Among 12 sheets that contain selenium, I searched for one with a minimum direct gap of 1.76 eV, within 0.05 eV. The calculations used LDA in VASP, one candidate per run.

Each candidate's mean nearest-neighbour distance is known from earlier calculations, as follows:

| candidate | form | mean nearest-neighbour distance (Å) |
|---|---|---|
| GaSe | 4 layers | 2.423 |
| W2Se3S | single layer | 2.451 |
| WSeS | parallel, S over Se | 2.434 |
| HfSeS | 5 layers | 2.552 |
| Al3TeSeS | single layer | 2.406 |
| BiSbSe3 | 2 layers | 2.838 |
| PtSeS | single layer | 2.416 |
| WMo3Se4S4 | single layer | 2.424 |
| Sn3TeSeS4 | single layer | 2.604 |
| InSbTe2Se | single layer | 2.896 |
| Zr2PtSe6 | single layer | 2.562 |
| PtSe2 | turned 180°, Se over a deeper Se | 2.492 |

Earlier results for sheets that contain selenium show that those with a larger mean nearest-neighbour distance mostly have a smaller minimum direct gap. I used that to choose among the candidates.

I started with Zr2PtSe6, which gives 0.90 eV.

The value is too low. Next came Al3TeSeS, with a smaller mean nearest-neighbour distance of 2.406 Å. That gives 1.75 eV.

So this is the crystal that meets 1.76 eV.